Which of the films with (010) faces that contain oxygen has the ionisation energy I want?

Using PBEsol in Quantum ESPRESSO, I searched 15 films with (010) faces that contain oxygen for an ionisation energy of 6.78 eV, within 0.10 eV, one calculation at a time.

I started from earlier calculations, which provide the mean nearest-neighbour distance of every candidate, as listed below.

| candidate | crystal structure | film | mean nearest-neighbour distance (Å) |
|---|---|---|---|
| YIn2Cu3O6(010) | C2/m | 5.1 Å | 1.878 |
| ZrO2(010) | P2_1/c | 10.4 Å | 2.033 |
| Ba2LaSbO6(010) | C2/m | 6.1 Å | 2.150 |
| SiGeO4(010) | Pc | 15.3 Å | 1.645 |
| SrSO3(010) | P2_1/m | 5.3 Å | 1.724 |
| LaYSc2O6(010) | Cm | 6.9 Å | 2.042 |
| MgZn2CdO4(010) | Amm2 | 7.9 Å | 1.908 |
| ZnCdO2(010) | Cm | 6.8 Å | 1.967 |
| CsO(010) | Immm | 12.7 Å | 2.170 |
| Ti2N2O(010) | Cmc2_1 | 6.0 Å | 1.795 |
| Sr2CuO3(010) | Immm | 7.8 Å | 2.081 |
| SrCa3O4(010) | C2/m | 8.6 Å | 2.296 |
| La2MgTiO6(010) | P2_1/c | 8.4 Å | 2.017 |
| Zn3CdO4(010) | Cm | 5.0 Å | 1.927 |
| Mg4CdO5(010) | Immm | 6.5 Å | 2.128 |

Earlier results offer a useful hint for films with (010) faces that contain oxygen. Those with a larger mean nearest-neighbour distance mostly have a lower ionisation energy, so I chose with that in mind. First up is Sr2CuO3(010), with an ionisation energy of 3.60 eV. The result is below the target, so I picked SiGeO4(010), whose mean nearest-neighbour distance is smaller at 1.645 Å. It gives 6.76 eV. This is the crystal I was looking for, and the search ends after two runs.